Using CP2K with LDA, runs for Sc2GeTe2Se2 (R3m) at different values of pressure are made until the mean nearest-neighbour distance comes within 0.001 Å of 2.644 Å. Available settings for the runs: 0, 1, 2 and 3 GPa, and no others.

The search starts at 3 GPa, which gives 2.633 Å.

Because pressure usually brings the atoms closer together, a value that is too low means stepping toward 1 GPa. Result: 2.644 Å. This meets the tolerance. Search finished.